The in-plane stress of AlNi6Pd (P4/mmm) as a function of biaxial strain in the (001) plane

To pin down the biaxial strain in the (001) plane at which AlNi6Pd (P4/mmm) had an in-plane stress of -3.60 GPa, within 0.30 GPa, a series of PET-OMat-S runs was made in UPET. Only a fixed set of settings was available for the simulations: -1.6, -0.8, +0.8 and +1.6 %.

Starting at +0.8 %, the calculation returned 1.49 GPa.

The value so far was too high. Since more stretching needs more tensile stress, the next run used -1.6 %, which gave -3.67 GPa. With that, the target of -3.60 GPa was met, and the search stopped.